Looking for the right minimum direct gap among crystals that contain fluorine

Out of 9 crystals that contain fluorine, which one comes to a minimum direct gap of 4.34 eV, within 0.20 eV? We check the candidates one after another with rSCAN in VASP 6.6.1. The table below collects the formation energy of each candidate, taken from earlier calculations.

```
candidate     structure  formation energy (eV/atom)
LiBF4             P-43m                      -3.139
ZnCd2F6           P-3m1                      -2.488
LiAlF4            P-43m                      -3.569
ZrNF       half-Heusler                      -2.670
HfNF       half-Heusler                      -2.732
LiPF4             P-43m                      -2.155
LiGaF4            P-43m                      -2.908
Cd2HgF6           P-3m1                      -2.220
TiNF       half-Heusler                      -2.130
```

Past results for crystals that contain fluorine point the way, since a higher formation energy in these crystals has mostly come with a smaller minimum direct gap.

Our first calculation, for LiAlF4, gives 8.41 eV. The result is above the target, so we turn to a crystal with a higher formation energy, namely LiGaF4 (-2.908 eV/atom), which gives 6.45 eV. On a straight line through the last two results, the target falls at a formation energy of about -2.196 eV/atom. So we try Cd2HgF6, the closest one left at -2.220 eV/atom, and get 2.52 eV. Drawing a straight line through the last two points suggests a formation energy of roughly -2.539 eV/atom. The nearest remaining candidate is ZnCd2F6 (-2.488 eV/atom), which gives 4.15 eV. With this result, the search is over: this is the crystal we wanted, found after four runs.